Target ionisation energy of CaSnO2 (single layer): search over biaxial strain in its plane

For CaSnO2 (single layer), the biaxial strain in its plane is to be found at which the ionisation energy equals 4.480 eV to within 0.004 eV. The question is answered by calculations with HSE06@PBE, using GPAW 26.7.0. All calculations were performed on structures previously relaxed with PBE. No settings other than -1.6, -0.8, 0, +0.8 and +1.6 % were considered in the calculations.

A first run is made at -0.8 %. It gives 4.440 eV. The result lies below the target. To find the direction, a second run is performed at +0.8 %, which yields 4.482 eV. The deviation from the target is within the tolerance. The search was therefore closed. Interpolation between the runs places the exact value of 4.480 eV at about +0.724 %.